**Crystals that contain gallium: search for a crystal with the required minimum optical phonon frequency**

The objective was a minimum optical phonon frequency of 35 cm⁻¹, within 3 cm⁻¹, from one of 8 crystals that contain gallium. Candidates were calculated one after another in SevenNet 0.13.0 with SevenNet-0+D3(BJ).

Previously calculated bulk moduli of the candidates are listed below.

\begin{tabular}{lr}
\hline
candidate & bulk modulus (GPa) \\
\hline
Lu2AlGaO6 (R3) & 187.97 \\
AlGa3In2P6 (P3m1) & 74.87 \\
ScGaO3 (C2/m) & 141.95 \\
AlGaSbAs (P3m1) & 56.10 \\
Ga3InSe4 (Cm) & 30.73 \\
Ga2TeSe (P-6m2) & 26.59 \\
Ga4TeSeS2 (R3m) & 21.10 \\
AlGaS3 (Cm) & 75.83 \\
\hline
\end{tabular}

Earlier results for crystals that contain gallium showed that those with a higher bulk modulus mostly had a higher minimum optical phonon frequency. This trend was used to choose the next candidate.

The initial candidate, Ga2TeSe, yielded a minimum optical phonon frequency of 17 cm⁻¹. To bring the value up, a higher bulk modulus was needed. AlGaSbAs, at 56.10 GPa, was calculated and returned 26 cm⁻¹. By linear estimate, the target corresponded to a bulk modulus of about 85.61 GPa. AlGaS3 was the closest remaining match at 75.83 GPa and gave 73 cm⁻¹. A straight-line estimate through the two latest results pointed to a bulk modulus near 59.88 GPa. Among the candidates left, AlGa3In2P6 (74.87 GPa) was closest. Its result was 35 cm⁻¹. This crystal fulfilled the target, 35 cm⁻¹, and the search ended after four runs.